Among 13 crystals of space group I4/mmm, I wanted to find one with an elastic constant C44 of 22 GPa, allowing 5 GPa. Rather than calculating all of them, I computed the elastic constant C44 with MACE-MPA-0 in MACE 0.3.16 for one candidate after another. From earlier calculations, the volume per atom of each candidate is already known. I list these values in the following table.

```
candidate    volume per atom (Å³)
Sc2Al4FeGe2                  17.2
Ta2MoSi6                     14.1
NbAl5Pt2                     15.2
FeCo4                        11.2
YGaIn2N4                     12.8
Zr5C2N3                      12.6
Sc2InN3                      12.0
Nb3Ni4                       14.1
ZrMn4Al8                     14.5
Bi2TeO2                      20.6
HfTi2N3                      10.4
ZrTiGe                       18.5
SnPb4Se5                     29.7
```

Among crystals of space group I4/mmm, a larger volume per atom has mostly gone together with a lower elastic constant C44 in earlier results, and I let this guide my choice. I began with Ta2MoSi6, for which the elastic constant C44 comes out as 147 GPa. Too high. The next choice is therefore SnPb4Se5, with a larger volume per atom of 29.7 Å³. Its result is 13 GPa. This is too low, so I turned to a crystal with a smaller volume per atom: Bi2TeO2, whose volume per atom is 20.6 Å³. It gives 25 GPa. This crystal is the one sought, and three runs were enough to find it.